Which of 12 crystals that contain fluorine has a minimum direct gap of 1.713 eV, within 0.200 eV? The minimum direct gap is calculated with WC in SIESTA 5.4.2, one candidate at a time.

The formation energy of each candidate is known from earlier calculations:

```
candidate  structure  formation energy (eV/atom)
CsCu2F3         Cmcm                       −1.56
CaMgNF         I-4m2                       −2.09
K4LiF5          R-3m                       −2.81
VTlF8           Amm2                       −2.39
InF3           Fm-3m                       −2.12
SrHfO2F2         R3m                       −3.73
YF3            Fm-3m                       −4.04
PbF2        fluorite                       −2.45
SrCdPF        P4/nmm                       −1.99
TaTlF8          Amm2                       −2.67
LuSF            R-3m                       −3.03
CaPbF4          R-3m                       −3.37
```

Earlier results for crystals that contain fluorine show that those with a higher formation energy mostly have a smaller minimum direct gap. This guides the choice of candidates.

1. We start with SrCdPF and obtain 1.376 eV.
2. Below the target. Next is InF3, whose formation energy is lower at −2.12 eV/atom, with a result of 1.278 eV.
3. InF3 breaks the rule of thumb: its result lies further from the target, so more than the formation energy plays a part. Since that is too low, VTlF8, with a lower formation energy of −2.39 eV/atom, is next. Result: 1.694 eV.

That is the crystal sought. Search complete after three runs.